### VBO3 (R-3c): adjusting the biaxial strain in the (0001) plane to reach a set strain normal to the plane

The task in this exercise is to find the biaxial strain in the (0001) plane that brings the strain normal to the plane of VBO3 (R-3c) to -0.541 %, to within 0.100 %, using PBEsol as implemented in SIESTA 5.4.2. Calculations are available only at the following settings: -1, -0.5, +0.5 and +1 %.

We begin at -1 % and obtain 1.199 %. So far the result is too high. We know that a crystal that is stretched in a plane usually gets thinner across it. Following that, the next run uses -0.5 % and yields 0.592 %. Next, a straight line through the two latest points suggests about +0.43 %. The nearest available choice, +0.5 %, yields -0.581 %. This is within the tolerance, so the search ends.